### A crystal with a set density of states near the Fermi level, chosen from crystals of space group R3m that contain sulfur

The density of states near the Fermi level of 12 crystals of space group R3m that contain sulfur is calculated one by one with rev-vdW-DF2 in VASP 6.6.1 until one comes within 0.02 states/eV per atom of 0.43 states/eV per atom. Values of the volume per atom for all candidates come from earlier calculations and are shown here.

| candidate | volume per atom (Å³) |
|---|---|
| In2PbTe2S2 | 27.876 |
| ReSeS | 18.714 |
| In2GeTe3S | 27.790 |
| MnNiS2 | 16.887 |
| GeSnSb2S5 | 24.003 |
| MnSnS3 | 20.071 |
| VS2 | 16.538 |
| NiPtTeS | 19.639 |
| MnPtTeS | 21.534 |
| PdPtS2 | 17.611 |
| NiPtS2 | 16.254 |
| TaSeS | 20.678 |

Since earlier results for crystals of space group R3m that contain sulfur show that those with a larger volume per atom mostly have a lower density of states near the Fermi level, the volume per atom of each candidate offered a guide to where its density of states near the Fermi level would lie.

The first candidate is MnNiS2, and its density of states near the Fermi level comes out as 0.80 states/eV per atom.

The result is too high. Turning to a larger volume per atom, the next candidate is GeSnSb2S5 (24.003 Å³), which gives 0.12 states/eV per atom.

The last two results, joined by a straight line, point to a volume per atom of about 20.759 Å³. Running TaSeS (20.678 Å³), the nearest remaining, gives 0.78 states/eV per atom.

According to a straight line through the last two results, a volume per atom of about 22.441 Å³ should meet the target. The closest of the remaining crystals is MnPtTeS, with 21.534 Å³, which gives 0.44 states/eV per atom.

This is the crystal sought, since its result meets the target of 0.43 states/eV per atom.